Finding a crystal with a specified net spin moment per atom among crystals of space group P2/m

The question is which of 15 crystals of space group P2/m has a net spin moment per atom of 0.56 μB, within 0.05 μB. The net spin moment per atom is calculated for one candidate at a time with PBE in SIESTA 5.4.2.

The following table lists the previously calculated mean nearest-neighbour distance of each candidate.

```
candidate,mean nearest-neighbour distance (Å)
Hf2TiCrN4,2.18
Ni5Pt,2.50
Fe2NiPt,2.60
Hf2TiVN4,2.19
FeCoNiPt,2.58
TiTaV2O8,1.95
TiTa3O8,2.01
CoCu2Ag,2.62
Cd2FeAgO4,2.16
NaCrTeS4,2.54
TiV3O8,1.92
HfTiNbVN4,2.18
NaNbCrS4,2.49
TiTa2VO8,1.99
FeNiPdPt,2.66
```

Earlier results for crystals of space group P2/m indicate that those with a larger mean nearest-neighbour distance mostly have a larger net spin moment per atom, and the choice was guided by this. The first candidate is TiTa3O8, for which a net spin moment per atom of 0.07 μB is obtained. The value is too low. A candidate with a larger mean nearest-neighbour distance, Hf2TiVN4 at 2.19 Å, was calculated next and yields 0.15 μB. Too low a value is obtained, so the search moves to a larger mean nearest-neighbour distance. NaNbCrS4, at 2.49 Å, gives 0.35 μB. This is too low, so a crystal with a larger mean nearest-neighbour distance is taken next: Fe2NiPt, with a mean nearest-neighbour distance of 2.60 Å. It gives 1.64 μB. The linear estimate based on the last two points gives a mean nearest-neighbour distance of about 2.51 Å. Among the candidates not yet calculated, Ni5Pt is closest at 2.50 Å. It gives 0.60 μB. The search therefore stops here, since this is the crystal that was sought.